Protocol: finding a chosen shear modulus within a set of crystals that contain nitrogen

Target: a shear modulus of 147.78 GPa, within 5.00 GPa, among 14 crystals that contain nitrogen. Method: PET-MAD-S 1.6 in UPET, one candidate per run. The following values of formation energy come from earlier calculations on the candidates.

```
candidate   structure  formation energy (eV/atom)
ZrHf3SiCN2         Pm                      -1.199
TaNb2CN2           C2                      -1.096
Ga2InAsN2          Cm                      -0.261
Sc5AlN6          C2/m                      -2.053
ZnCdC2N4         R-3m                      -0.096
W2Mo3N5         P-6m2                      -0.347
WMo3N4           Fmm2                      -0.378
Zr6CN5          P-3m1                      -1.846
Ti2MoCN2       I4/mmm                      -1.265
Ga2In3N5         C2/m                       0.012
InN          wurtzite                      -0.127
Zr2HfN3         P-3m1                      -1.964
Ti2Ta2CN3        Pmm2                      -1.432
Zr3Hf3C4N2       P321                      -1.248
```

Among crystals that contain nitrogen, a higher formation energy has mostly gone together with a lower shear modulus in earlier results. The search uses this as a guide. Starting with Ti2MoCN2, the calculated shear modulus is 117.86 GPa. Because the last result falls short of the target, Zr2HfN3 is taken next for its lower formation energy of -1.964 eV/atom. Its result is 131.17 GPa. Since the value is too low, the next crystal should have a lower formation energy. The choice is Sc5AlN6, at -2.053 eV/atom, and it yields 167.38 GPa. The search ends here without a match. From the results so far and the rule that guided the search, the wanted crystal should have a formation energy between -2.053 eV/atom and -1.964 eV/atom, but none of the untried candidates falls in that range. The closest result was that of Zr2HfN3, with 131.17 GPa.